We search 16 crystals of space group P2/m for a bulk modulus of 180.7 GPa, within 9.0 GPa, calculating one candidate after another with PBE in the unnamed plane-wave code.

For each candidate, the mean nearest-neighbour distance is already known from earlier calculations, as listed here.

| candidate | mean nearest-neighbour distance (Å) |
|---|---|
| SiGeSn2O8 | 1.90 |
| TaW3O8 | 1.99 |
| KLaZrTiO6 | 2.13 |
| GeSn3O8 | 2.01 |
| TiTaAl8 | 2.79 |
| Sc5InN6 | 2.25 |
| Mg3HgO4 | 2.18 |
| Mg3CuO4 | 2.11 |
| Pb4Te2SeS | 3.12 |
| Pb4TeSeO2 | 2.80 |
| NbW3O8 | 1.99 |
| Ca3Mg3N4 | 2.14 |
| ZrW3O8 | 1.99 |
| Y4As3F3 | 2.39 |
| ZrSi3O8 | 1.84 |
| TaVW2 | 2.71 |

For crystals of space group P2/m, earlier results point to a pattern: when the mean nearest-neighbour distance is larger, the bulk modulus is mostly lower. We choose candidates with that in mind.

We start with TiTaAl8: 97.9 GPa. The result falls short, so we pick Y4As3F3, whose mean nearest-neighbour distance is smaller at 2.39 Å. We get 65.7 GPa. Y4As3F3 broke the pattern and moved away from the target. Mean nearest-neighbour distance is only a guide, and we continue the search. Since that is too low, we choose ZrSi3O8, with a smaller mean nearest-neighbour distance of 1.84 Å, and obtain 247.4 GPa. A straight line through the last two results puts the target at a mean nearest-neighbour distance of about 2.04 Å. The nearest remaining candidate is GeSn3O8, at 2.01 Å, and it gives 179.5 GPa. The search stops with this crystal, since it is the one we were looking for.